# Volume per atom of Bi2Te3 (R-3m) as a function of strain along [0001] under uniaxial stress

Calculations with LDA in CP2K 2026.2 are used to find the strain along [0001] under uniaxial stress at which the volume per atom of Bi2Te3 (R-3m) comes to 33.51 Å³, allowing a deviation of 0.02 Å³. It should be understood that results can be obtained solely at 0, +0.8, +1.6 and +2.4 %.

The search begins at 0 %, where the value obtained is 33.15 Å³. The next run uses +0.8 % and gives 33.26 Å³. This setting was chosen because the value so far was too low, and stretching a crystal usually gives it more volume. According to a straight line through the last two points, the target lies at about +2.62 %. Of the available settings, +2.4 % is nearest. It yields 33.52 Å³. This result agrees with the target of 33.51 Å³ within the tolerance, and the search ends after three runs.